**In search of the right share of Ni replaced by Pt: the Poisson's ratio of YNiSb (half-Heusler)**

Calculations with PBE, performed in the unnamed plane-wave code, are used to locate the share of Ni replaced by Pt at which YNiSb (half-Heusler) has a Poisson's ratio of 0.244, within 0.002. Calculations are available only at the following settings: 0, 25, 50, 75 and 100 %.

The first run, at 100 %, gives 0.289. Since the first run already used an extreme setting and its result came out too high, there was no choice about the direction of the next step. That step was 50 %, with a result of 0.272. That moved in the right direction, though not sufficiently. Continuing to 0 % yields 0.245. The value is acceptably close to 0.244, and no further runs are required.

For reference, all of the runs discussed so far are collected in the following table, in the sequence in which they were made.

| share replaced (%) | Poisson's ratio |
|---|---|
| 100 | 0.289 |
| 50 | 0.272 |
| 0 | 0.245 |